**A crystal with a set density, chosen from crystals of space group P-62m**

Which of 10 crystals of space group P-62m has a density of 5.7 g/cm³, within 0.2 g/cm³? The density is calculated with PBEsol in VASP, one candidate at a time. The mean atomic mass of each candidate is already known and is listed below.

```json
[
  {"candidate": "Nb2VN3", "mean atomic mass (u)": 46.46},
  {"candidate": "Ba3Sr2CaO6", "mean atomic mass (u)": 60.28},
  {"candidate": "Hf3Sb2S3", "mean atomic mass (u)": 109.40},
  {"candidate": "CaLiP", "mean atomic mass (u)": 26.00},
  {"candidate": "Hf3S3N2", "mean atomic mass (u)": 82.46},
  {"candidate": "Hf3P2S3", "mean atomic mass (u)": 86.70},
  {"candidate": "AlAg5", "mean atomic mass (u)": 94.39},
  {"candidate": "Hf3As2S3", "mean atomic mass (u)": 97.69},
  {"candidate": "Zr3Cu3AuPb2", "mean atomic mass (u)": 119.52},
  {"candidate": "YGaSi", "mean atomic mass (u)": 62.24}
]
```

Since earlier results for crystals of space group P-62m show a higher mean atomic mass mostly going with a higher density, the mean atomic mass is used to guide the choice.

Hf3P2S3 is calculated first. Its density is 7.7 g/cm³.

The result is too high. Turning to a lower mean atomic mass, the next candidate is Ba3Sr2CaO6 (60.28 u), which gives 5.7 g/cm³.

The target is reached with Ba3Sr2CaO6, at 5.7 g/cm³. In total, two runs were made.